Calculations with PBE in VASP are used to determine the biaxial strain in the (001) plane at which the mean nearest-neighbour distance of MgHg3Ge2Se8 (C2) equals 2.4972 Å, within 0.0005 Å. Only a limited set of settings is available for the calculations, namely -0.8, 0, +0.8 and +1.6 %.

A starting value of 2.4921 Å is obtained at 0 %. It is known that stretching a crystal usually moves its atoms apart. With the current value too low, the setting is therefore moved to +1.6 %, and 2.4973 Å is obtained.

The target of 2.4972 Å is thus met within the tolerance, and the search is complete after two runs. By interpolation between the runs, a value of exactly 2.4972 Å is estimated at approximately +1.569 %.